# Determination of the biaxial strain in the (001) plane at which TiNiSn (half-Heusler) attains a prescribed volume per atom

The task is to find the biaxial strain in the (001) plane at which the volume per atom of TiNiSn (half-Heusler) reaches 17.717 Å³, within 0.030 Å³. This is answered by calculations with PBE in VASP 6.6.1. Only the settings 0, +0.75, +1.5 and +2.25 % are available for the runs.

The search begins at 0 %, where the result is 17.542 Å³.

It is known that stretching a crystal usually gives it more volume. As the value so far is too low, the next setting lies on the side this indicates, and the run at +0.75 % gives 17.715 Å³.

This lies within the tolerance of the target value, and no further runs are needed.